How the biaxial strain in the (100) plane controls the volume per atom of TiTaGe2 (Pmm2)

Here the task is to find which biaxial strain in the (100) plane gives TiTaGe2 (Pmm2) a volume per atom of 16.29 Å³, within 0.04 Å³, and PBEsol calculations in VASP 6.6.1 do the work. Now, runs can be done at -2, -1, 0, +1 and +2 %, but not at any other setting.

Our opening run at 0 % yields 16.06 Å³. What we have so far is too low. Physics helps here: stretching a crystal usually gives it more volume. Following that, the next setting is +2 %, and it gives 16.41 Å³. The linear estimate from the last two runs is about +1.3 %. We take +1 %, as close as we can get, which gives 16.20 Å³. So +1 % and +2 % sit next to each other in the list of settings, and the target, 16.29 Å³, falls between their results, yet neither is close enough. The best we can do is +1 %, which gives 16.20 Å³. Drawing a straight line between the two results, the target would be reached at about +1.4 %.

If you want the whole sequence at a glance, every run so far is in the table below, in the order it was made.

| strain (%) | volume per atom (Å³) |
|---|---|
| 0 | 16.06 |
| 2 | 16.41 |
| 1 | 16.20 |